**Which biaxial strain in the (010) plane gives GaIn3Sb2As2 (Cm) the wanted volume per atom**

PBEsol calculations in Quantum ESPRESSO are used to find the biaxial strain in the (010) plane that gives GaIn3Sb2As2 (Cm) a volume per atom of 30.3 Å³. A result within 0.1 Å³ counts as a match. Runs are available only at -1.2, 0, +1.2 and +2.4 %.

The first calculation is done at −1.2 %. It gives 29.3 Å³. The last result was too low. The choice of the next setting follows from the fact that stretching a crystal usually gives it more volume. That setting is 0 %. It yields 29.8 Å³. By a straight line through the last two results, the target lies at about +1.2 %. +1.2 % is the nearest setting that can be used. It gives 30.3 Å³. That is within the allowed distance from 30.3 Å³. The search is complete.